A value of the biaxial strain in the (11-20) plane is sought for which AlGaBAs3 (P3m1) has a mean nearest-neighbour distance of 2.2792 Å, within 0.0010 Å. The mean nearest-neighbour distance is calculated with PBEsol using GPAW. No settings other than 0, +1, +2 and +3 % are available for runs.

At +2 %, a value of 2.2831 Å is obtained.

The current value being too high, the next setting is taken on the side indicated by the fact that stretching a crystal usually moves its atoms apart. At +1 %, 2.2757 Å is found. Between the neighbouring settings +1 % and +2 % no further setting is available, and the target of 2.2792 Å falls between their results. Neither result is within the tolerance. The best approximation is 2.2757 Å, obtained at +1 %. By interpolation along a straight line, the target would be reached at about +1.5 %.